We want to find the biaxial strain in the (0001) plane at which the density of Pt3TeSe5 (P3m1) reaches 9.550 g/cm³, within 0.005 g/cm³. We answer this with calculations using rev-vdW-DF2 in VASP. Only the following settings are possible for the runs: 0, +0.8, +1.6 and +2.4 %.

At 0 %, the first run gives 9.610 g/cm³. The value so far is too high. We know that stretching a crystal usually lowers its density. So the next run used +0.8 %. It gave 9.581 g/cm³. From the last two runs, a straight line puts the target near +1.66 %. We use +1.6 %, which is nearest. This gives 9.549 g/cm³. This is within the tolerance, and the search is finished.